We looked for the strain along [100] under uniaxial stress at which the density of Si5Ge6Sn (Pm) comes to 4.205 g/cm³, allowing a tolerance of 0.004 g/cm³. Each run used PBE in VASP. Calculations are available only at the following settings: -1.6, -0.8, 0, +0.8 and +1.6 %.

A first calculation at 0 % yields 4.165 g/cm³.

The value so far is too low. Since stretching a crystal usually lowers its density, the next setting to try is -0.8 %, which gives 4.186 g/cm³.

A straight line through the last two runs reaches the target at about -1.52 %. The nearest available setting is -1.6 %, which gives 4.206 g/cm³.

This is within the tolerance of the target, so the search stops here after three runs.